The aim is to find the share of Ge replaced by Zr that brings the density of states near the Fermi level of Pd4SiGe (P-6) to 0.291 states/eV per atom, within 0.030 states/eV per atom. We answer this with PBEsol in VASP 6.6.1. The crystal structures come from a prior relaxation with r2SCAN. The available settings are limited to 0, 33.3, 66.7 and 100 %.

We start at 100 % and obtain 0.413 states/eV per atom. Because the first run already sits at the end of the available range and its result is too high, the search continues on the one remaining side with 33.3 %, which yields 0.233 states/eV per atom.

From a straight line through the two most recent runs, the target lies at roughly 55 %. At 66.7 %, the closest available setting, we find 0.366 states/eV per atom. The search ends without a match. The neighbouring settings 33.3 % and 66.7 % bracket the target of 0.291 states/eV per atom, yet both results lie outside the tolerance. 33.3 % comes closest, at 0.233 states/eV per atom, and a straight line between the two results crosses the target near 48 %.